The aim is to find the pressure at which the Fermi velocity of NbN (NiAs type) reaches 4.60 ×10⁵ m/s, to within 0.02 ×10⁵ m/s. This is determined from calculations with PBE in Quantum ESPRESSO. Runs can be carried out at 0, 5, 10, 15 and 20 GPa, and nowhere in between.

The initial calculation, at 0 GPa, returns 4.50 ×10⁵ m/s. A value below the target from the first run, taken at an end of the range, leaves only one direction open. Next in that direction is 5 GPa, with a result of 4.60 ×10⁵ m/s. The run at 5 GPa gives 4.60 ×10⁵ m/s, which meets the target of 4.60 ×10⁵ m/s. This took two runs in all.